The aim was to find the pressure for which the lattice parameter c of VN (P4/nmm) equals 4.1432 Å to within 0.0020 Å. To this end, SevenNet-l3i5 calculations were run with SevenNet 0.13.0. Calculations can be performed only at the following settings: 0, 2, 4 and 8 GPa.

Initially, 2 GPa was used, and 4.1532 Å was obtained.

A value that is too high has been obtained up to this point. Since pressure usually shortens the lattice parameters, the setting 8 GPa is selected next, and the result is 4.1261 Å.

The last two results, joined by a straight line, place the target at about 4.2 GPa. At 4 GPa, the nearest setting available, 4.1438 Å was obtained.

This lies within the tolerance, and the search is ended.